### Which of the crystals of space group R3 has the minimum optical phonon frequency I am after

Target: a minimum optical phonon frequency of 75.52 cm⁻¹, within 4.00 cm⁻¹, among 12 crystals of space group R3. Calculations are PET-MAD-S 1.6+D3(BJ) in UPET, one candidate per run. From earlier calculations I already have the bulk modulus of each candidate:

| candidate | bulk modulus (GPa) |
|---|---|
| BiSbI6 | 11.5 |
| Ru4Ge3Sn | 156.1 |
| Hf3Si3N8 | 159.2 |
| NaLiZrMoO6 | 94.6 |
| Sc3Ga3WO12 | 164.3 |
| Al2Ga3InP6 | 79.9 |
| Sn3Se4S2 | 37.6 |
| ScSbI6 | 11.8 |
| Ru4Si3Ge | 166.3 |
| SiBPN4 | 211.5 |
| Na2ZrMoO6 | 124.8 |
| YSbI6 | 10.6 |

Earlier results for crystals of space group R3 show that those with a higher bulk modulus mostly have a higher minimum optical phonon frequency. I use this to choose the next candidate. For Ru4Ge3Sn, the first candidate, the result is 101.71 cm⁻¹. Above target. Next candidate: Na2ZrMoO6, bulk modulus 124.8 GPa, which is lower. It gives 93.86 cm⁻¹. A straight line through the last two results puts the target at a bulk modulus of about 51.7 GPa. Among those left, Sn3Se4S2 comes nearest (37.6 GPa), and it gives 64.28 cm⁻¹. The linear estimate from the last two results is a bulk modulus of about 70.7 GPa. The closest remaining candidate is Al2Ga3InP6, at 79.9 GPa, which gives 74.49 cm⁻¹. Good enough: this crystal meets the target, and it took four runs.